This memo tracks a search: for SiGeO4 (Cmmm), what strain along [010] under uniaxial stress brings the maximum zone-centre phonon frequency without LO shift to 993 cm⁻¹ within 1 cm⁻¹? Each run uses rigid-ion Morse in LAMMPS 22 Jul 2025. For this study, runs are limited to 0, +1, +2 and +3 %, with nothing in between.

We start at 0 % and get 1003 cm⁻¹.

Run one was already at the end of the range, and the value was too high. That leaves one direction to go, so the next run used +1 %. Result: 994 cm⁻¹.

Close enough to the target of 993 cm⁻¹, so we are done after two runs.